**Adjustment of biaxial strain in the (100) plane for a prescribed band gap of Si3GeO8 (C2/m)**

For Si3GeO8 (C2/m), the biaxial strain in the (100) plane is to be found at which the band gap equals 4.122 eV to within 0.030 eV. The question is answered by calculations with PBE, using the unnamed code. The crystal structures had been relaxed with PBEsol before these calculations. No settings other than -1, 0, +1 and +2 % were considered in the calculations.

A first run is made at 0 %. It gives 3.902 eV. The result lies below the target. To find the direction, a second run is performed at +2 %, which yields 3.528 eV. The target is estimated at about -1.2 % by a straight line through the two latest runs. The nearest setting that can be used is -1 %, and it gives 4.106 eV. The target 4.122 eV is thereby reached within the tolerance, and no further runs were made.